## Finding the pressure that gives SiGe2SnO8 (Imm2) a chosen lattice parameter b

For SiGe2SnO8 (Imm2), we look for the pressure that gives a lattice parameter b of 6.2863 Å, to within 0.0080 Å. Each run is an LDA calculation in GPAW 26.7.0. Only the settings 0, 4, 8 and 12 GPa are open to calculation, and no values in between can be tried.

We begin at 0 GPa and obtain 6.3033 Å.

So far the value is too high. Physics gives a clear hint here: pressure usually shortens the lattice parameters. Following that hint, we move to 4 GPa and obtain 6.2622 Å.

Linear interpolation between 0 GPa and 4 GPa suggests the target of 6.2863 Å would be reached at about 1.7 GPa, but that is not one of the available settings. Neither 0 GPa nor 4 GPa lands within the tolerance. The closer one is 0 GPa, which gives 6.3033 Å.